# A search of crystals that contain sodium for a given band gap

This experiment searches 11 crystals that contain sodium for a band gap of 6.32 eV, allowing 0.20 eV either way. Each candidate is calculated separately with LDA, using SIESTA 5.4.2.

Known values of the mean atomic mass for the candidates are as follows.

| candidate | mean atomic mass (u) |
|---|---|
| Na2TaNbO6 (P4/mmm) | 42 |
| BaNa2S2 (P-3m1) | 49 |
| Ba2NaBrO6 (Fm-3m) | 47 |
| BaNaTa2O6 (P4/mmm) | 62 |
| KNaLi2Te2 (Pccm) | 55 |
| NaBr2F (P4/mmm) | 50 |
| NaLi2S3 (Amm2) | 22 |
| NaPN2 (I-42d) | 20 |
| Na3Li5O4 (P-43m) | 14 |
| NaBO2 (I-42d) | 16 |
| NaSiGeN3 (Cm) | 28 |

For crystals that contain sodium, earlier results suggest that the mean atomic mass and the band gap mostly move in opposite directions. Candidates with a higher mean atomic mass are therefore expected to have a smaller band gap. Starting with NaBr2F, the calculated band gap is 0.00 eV. The value is too low, so the search turns to a lower mean atomic mass: NaBO2, at 16 u, gives 6.45 eV. That is within the tolerance, so this is the crystal the search was meant to find.